Tuning Co (fcc) to a target strain normal to the plane by way of the biaxial strain in the (001) plane

Target: a strain normal to the plane of −1.33 % for Co (fcc), within 0.30 %, to be reached by adjusting the biaxial strain in the (001) plane. Runs use EAM in LAMMPS. We can run at -2.4, -1.2, +1.2 and +2.4 %, nothing in between.

Starting at +2.4 %: −3.04 %.

A crystal that is stretched in a plane usually gets thinner across it. With the current value too low, that points to +1.2 %, which gives −1.45 %. +1.2 % meets the target with −1.45 %, after two runs.